Aim of these runs: find the biaxial strain in the (001) plane at which the band gap of Na2La2Si3O10 (I4/mmm) comes to 3.0 eV within 0.1 eV. Method: r2SCAN, program: the unnamed code. The settings available to me are -2.4, -1.6, -0.8 and 0 %, and no others.

I start at 0 %, which gives 3.4 eV. The first run already sat at an end of the available settings and gave a value that is too high. Only one direction is left to try. I took −0.8 %, which gives 3.2 eV. Taking the last two points as a straight line puts the target at roughly −1.60 %, so I go to −1.6 %, the nearest setting. It gives 3.0 eV. That is inside the tolerance, and I need no further runs.